I wanted to find the biaxial strain in the (0001) plane at which ZrCuPb (P6_3/mmc) had a volume per atom of 19.533 Å³, to within 0.040 Å³, and ran PBE calculations in GPAW to find it. Runs were possible at -1.2, 0, +1.2 and +2.4 % and at no other settings.

My first run was at 0 %. It gave 19.787 Å³. Since stretching a crystal usually gives it more volume and the current value was too high, the next run went to -1.2 %. That run gave 19.531 Å³. The result was within the tolerance, which ended the search after two runs. An interpolation between the calculated points gave about -1.19 % for exactly 19.533 Å³.